Finding the share of Al replaced by In that gives Al (fcc) the wanted mean nearest-neighbour distance

Using rSCAN in VASP, I search for the share of Al replaced by In at which the mean nearest-neighbour distance of Al (fcc) equals 3.2796 Å, within 0.0200 Å. The settings at which I am able to carry out runs are 0, 25, 50, 75 and 100 %.

At 75 % the calculation gives 3.2429 Å.

That is too low, and a single run does not tell me which way to go, so I make a second run at 50 %. It gives 3.0370 Å.

Since the last step took me further from the target, the next run is at 100 %, on the other side. It yields 3.3461 Å.

I have to stop here without a setting that works. The target, 3.2796 Å, falls between the results for 75 % and 100 %, and these are adjacent settings. The nearer result belongs to 75 % (3.2429 Å). Linear interpolation gives about 84 % for the target.